At which biaxial strain in the (001) plane does the band gap of ZnGa2Se4 (I-4) come to 2.18 eV, within 0.01 eV? This is determined with HSE06@PBE in GPAW 26.7.0. Relaxation of the structures had been carried out beforehand with PBE. Calculations are available for 0, +1, +2 and +3 % only.

At 0 %, the first run yields 2.21 eV. Since the value at the extreme setting was already too high, the search is limited to the settings on one side. +2 % is tried next and gives 2.11 eV.

A linear estimate from the last two runs places the target at about +0.6 %, so the nearest available setting, +1 %, is used. It gives 2.18 eV. The target is thus met within the tolerance after three runs.